We want the pressure at which K3LiO2 (Pn-3m) has a minimum direct gap of 2.288 eV, to within 0.030 eV, and we find it with PBEsol calculations in VASP 6.6.1. The choice is limited to the settings that can actually be calculated, namely 0, 4, 8, 12 and 16 GPa.

We start at 0 GPa and get 1.612 eV.

The opening run sat at one end of the range of settings, and its value was too low. With only one direction left to explore, we move to 4 GPa, which produces 1.851 eV.

A linear estimate from the last two runs points to about 11.3 GPa. The nearest setting we can use is 12 GPa, and it gives 2.177 eV.

A straight line through the last two runs reaches the target at about 14.7 GPa. The nearest available setting is 16 GPa, which gives 2.299 eV.

At 16 GPa the value is 2.299 eV, close enough to 2.288 eV. The search took four runs.